### Tuning the Fermi velocity of Ru (hcp) through the strain along [11-20] under uniaxial stress

At which strain along [11-20] under uniaxial stress does the Fermi velocity of Ru (hcp) come to 6.506 ×10⁵ m/s, within 0.005 ×10⁵ m/s? This is determined here by calculations with OFR2, carried out in VASP. Only the settings -1.5, -0.75, 0, +0.75 and +1.5 % were available for the runs.

The search begins at −1.5 %, with a result of 6.555 ×10⁵ m/s. The opening run sat at one end of the available settings, and the value it produced was too high. The remaining candidates all lie on one side, so 0 % comes next. Its result is 6.505 ×10⁵ m/s. This meets the target of 6.506 ×10⁵ m/s within the tolerance, so the search stops after two runs. Between the runs, the value would equal 6.506 ×10⁵ m/s exactly at roughly −0.030 %, by interpolation.